Finding the share of P replaced by N that gives ZrP (rock salt) the bulk modulus we want

For ZrP (rock salt), we look for the share of P replaced by N that brings the bulk modulus to 160.0 GPa, within 6.0 GPa. Each run uses PBEsol in Quantum ESPRESSO 7.5. Here the calculations cover 0, 25, 75 and 100 % and no other settings.

At 75 %, our first calculation gives 216.1 GPa. That lands above the target. To see which way to go, we run a second time at 100 % and get 270.4 GPa.

Fitting a straight line to the last two results, we land at roughly 49 %. The closest setting is 25 %, and there we get 161.7 GPa. Close enough: the result sits within the tolerance, so the search ends here.